## A search among crystals that contain germanium for a wanted density

The task is to find, among 15 crystals that contain germanium, one whose density equals 6.6 g/cm³ within 0.3 g/cm³. Calculations with SevenNet-l3i5 in SevenNet 0.13.0 are done one candidate at a time.

For every candidate, the mean atomic mass is already known. The table lists it.

```
candidate      structure  mean atomic mass (u)
HfGeSn2O8           P2/m                  51.4
HfSiGeSnO8          Pmmm                  43.8
SiGe3O8               C2                  31.2
SiGe4Sn3            Fmm2                  84.3
SrMgGe      half-Heusler                  61.5
W3Ge2SnO15            Cm                  50.3
Mg2GeSnO6             Pm                  33.6
WSiGe                 Cm                  94.9
SiGeSn2O6             R3                  43.4
Zr2SiGeO8          I-4m2                  34.3
Cu2GeSe3              Cm                  72.8
PbGeO3               R3c                  65.6
Si4Ge               C2/m                  37.0
TiPd4Ge            P-6m2                  91.0
NiRuSiGe          Pmn2_1                  65.1
```

Among crystals that contain germanium, a higher mean atomic mass mostly goes with a higher density. We use this to guide the search.

A first calculation, for SiGeSn2O6, gives a density of 4.8 g/cm³.

The value is too low. A higher mean atomic mass is called for, so NiRuSiGe comes next (65.1 u). The result is 7.9 g/cm³.

A linear estimate from the last two results points to a mean atomic mass near 56.0 u. The closest candidate left is HfGeSn2O8, with 51.4 u. Its value is 7.1 g/cm³.

The last two results define a straight line. It reaches the target at a mean atomic mass of about 42.8 u. Among those left, HfSiGeSnO8 is closest, at 43.8 u, and gives 6.7 g/cm³.

This crystal meets the requirement, and the search ends.